On the choice of biaxial strain in the (001) plane that gives Zn4HgTeSe4 (Imm2) a desired minimum direct gap

We ask what biaxial strain in the (001) plane brings the minimum direct gap of Zn4HgTeSe4 (Imm2) to 0.836 eV, allowing a deviation of 0.005 eV. The answer is sought through calculations with r2SCAN in VASP. It should be said that the structures were not relaxed in these calculations but had been relaxed beforehand with PBE. Runs are possible at no settings other than -2.4, -1.2, 0, +1.2 and +2.4 %, so the question can be answered only to within the spacing of this set.

The first run, at 0 %, gives 0.802 eV.
This is too low, and since a single run does not show which way to go, a second run is made at −2.4 %. It gives 0.741 eV.
Drawing a straight line through the last two points, one expects the target near +1.3 %. The run at +1.2 %, the nearest setting to this, yields 0.822 eV.
Since the last step moved towards the target without reaching it, the setting is carried on to +2.4 %, which yields 0.835 eV.
The value is within the tolerance, so the search stops at this point.